## Selection by refractive index among crystals that contain boron

Calculations with PBE in Quantum ESPRESSO are used to identify, among 8 crystals that contain boron, a crystal with a refractive index of 2.195, within 0.010. Candidates are taken one at a time. Before these calculations, the structures had been relaxed with PBEsol.

Values of band gap from earlier calculations are available for all candidates and are given below.

```json
[
  {"candidate": "AlBO3 (R-3c)", "band gap (eV)": 5.9},
  {"candidate": "GaBO3 (R-3c)", "band gap (eV)": 4.3},
  {"candidate": "BN (wurtzite)", "band gap (eV)": 5.3},
  {"candidate": "BSb (wurtzite)", "band gap (eV)": 0.8},
  {"candidate": "Al3BN4 (P-43m)", "band gap (eV)": 3.4},
  {"candidate": "AlBN2 (P-4m2)", "band gap (eV)": 3.1},
  {"candidate": "AlBN2 (Pmc2_1)", "band gap (eV)": 4.1},
  {"candidate": "Al2GaBN4 (Pm)", "band gap (eV)": 3.7}
]
```

The choice was guided by a trend found in earlier results for crystals that contain boron: where the band gap is larger, the refractive index is mostly lower. The search begins with GaBO3, which gives 1.929. The result lies below the target, so Al3BN4, whose band gap is smaller at 3.4 eV, is calculated next. It yields 2.199. As the result lies within the tolerance, the search ended with this crystal.